### Finding the pressure that gives Li8PtO6 (R-3) a target band gap

At which pressure does the band gap of Li8PtO6 (R-3) reach 2.17 eV, within 0.01 eV? Calculations with PBEsol in SIESTA 5.4.2 answer this. Calculations are available only at the following settings: 0, 2.5, 5 and 10 GPa.

The first run, at 0 GPa, gives 2.11 eV.

The opening run took the outermost setting and fell short of the target. This leaves a single direction open. Moving to 5 GPa gives 2.22 eV.

The last two runs, joined by a straight line, point to about 2.7 GPa. The run at 2.5 GPa, the nearest setting, gives 2.17 eV.

The search is complete, since the result now meets the target of 2.17 eV within the tolerance. It used three runs.